Calculations with PBEsol in Quantum ESPRESSO 7.5 are used to find the share of Cl replaced by Br at which the volume per atom of LiCl (rock salt) comes to 18.93 Å³, allowing a deviation of 0.20 Å³. The available settings are restricted to 0, 25, 50, 75 and 100 %, and no intermediate values can be computed.

A first calculation at 100 % yields 19.80 Å³.

The next run uses 75 % and gives 18.97 Å³. It was chosen because the first run, at a setting at one end of the range, had given a value that was too high, which left only settings on one side. The deviation from the target is within the tolerance, and the search ends here.